The aim here is to find the biaxial strain in the (001) plane at which the volume per atom of ZnSe (zinc blende) reaches 22.492 Å³ within 0.020 Å³, using PBEsol calculations in VASP. Runs are available at -1, -0.5, 0, +0.5 and +1 % and at no other settings, which means the setting in question can only be one of these.

The first run, at 0 %, gives 22.403 Å³.

It is known that stretching a crystal usually gives it more volume. With the current value too low, this pointed the search toward +0.5 %, and the run there gave 22.492 Å³. This satisfies the tolerance, and the search is complete.